Elemental crystals with a specified maximum zone-centre phonon frequency without LO shift

Target: maximum zone-centre phonon frequency without LO shift = 313.3 cm⁻¹ ± 6.0 cm⁻¹. Candidates: 10 elemental crystals. Method: LDA in CP2K, one candidate per run. Earlier calculations give the following values of volume per atom for the candidates.

```
candidate  structure  volume per atom (Å³)
Zr               hcp                21.837
Te            P3_221                32.115
Se            P3_121                23.085
Ge              Ia-3                20.118
Al               hcp                15.786
As              R-3m                20.454
Ge               R-3                19.813
Ti               hcp                16.180
B               R-3m                 6.975
Ge           diamond                21.859
```

Earlier results for elemental crystals show that those with a larger volume per atom mostly have a lower maximum zone-centre phonon frequency without LO shift. This guides the choice of the next candidate.

1. The first run, on Ge (Ia-3), yields 251.9 cm⁻¹.
2. The result falls short of the target. The next candidate has a smaller volume per atom: Ge (R-3) (19.813 Å³), giving 268.6 cm⁻¹.
3. The value is below the target, which calls for a smaller volume per atom. Ti, at 16.180 Å³, gives 209.7 cm⁻¹.
4. For Ti the value departs from the target against the expected trend. Factors other than the volume per atom evidently contribute, and the search proceeds. Since the value lies below the target, Al is chosen for its smaller volume per atom of 15.786 Å³. It yields 313.1 cm⁻¹.

This is the crystal sought. The search is complete after four runs.